You want to know which of 11 crystals that contain ruthenium comes to a density of 10.910 g/cm³, give or take 0.200 g/cm³. I work through them one at a time with r2SCAN in VASP 6.6.1.

The table below lists the mean atomic mass of each candidate, which is already known.

```
candidate	structure	mean atomic mass (u)
RuP4	P2_1/c	44.99
TaNbCo5Ru	Pmm2	83.70
CoNiRuSi6	I4mm	43.02
Al4CoPtRu2	P4/mmm	70.51
Co2PtRu2Si10	R3m	53.06
CaRuO3	Cmcm	37.83
NbRuBi	half-Heusler	134.32
V2RuW	Heusler	96.70
Ti3TaNb4Ru8	P4mm	94.05
TaAlNiRu	P4mm	91.92
CoRu	NiAs type	80.00
```

For crystals that contain ruthenium, earlier results show the mean atomic mass and the density mostly rising together. I use this to pick the next candidate.

First comes Al4CoPtRu2. Its density is 8.983 g/cm³.

The result falls short, so a crystal with a higher mean atomic mass comes next. For TaAlNiRu (91.92 u) I get 10.946 g/cm³.

With 10.946 g/cm³, TaAlNiRu meets the target. That takes two runs.